Selection by refractive index within a set of crystals that contain iodine

The aim was to find, among 11 crystals that contain iodine, a crystal whose refractive index equals 1.614 to within 0.040. Each candidate was calculated in turn using PBE in Quantum ESPRESSO.

The table below gives the minimum direct gap of every candidate as known from previous calculations.

| candidate | minimum direct gap (eV) |
|---|---|
| Ca2PI (R-3m) | 1.9 |
| Mg2PI (P3m1) | 2.1 |
| CaMgAsI (Pmm2) | 1.4 |
| RbIO3 (R3m) | 2.9 |
| KI (rock salt) | 3.9 |
| NaI (rock salt) | 3.6 |
| CsKI2 (P-3m1) | 3.8 |
| RbKIBr (P4/mmm) | 4.0 |
| CsTlI2 (P-3m1) | 3.0 |
| LiI (wurtzite) | 4.4 |
| AgI (rock salt) | 2.3 |

Earlier data for crystals that contain iodine suggest that the minimum direct gap and the refractive index vary in opposite directions: where the minimum direct gap is larger, the refractive index is mostly lower. The choice of candidates followed this pattern. For the first candidate, NaI, the calculation gave 1.825. Since the value was too high, RbKIBr was calculated next, its minimum direct gap of 4.0 eV being larger. The result was 1.619. This crystal thus satisfies the target of 1.614 and concludes the search.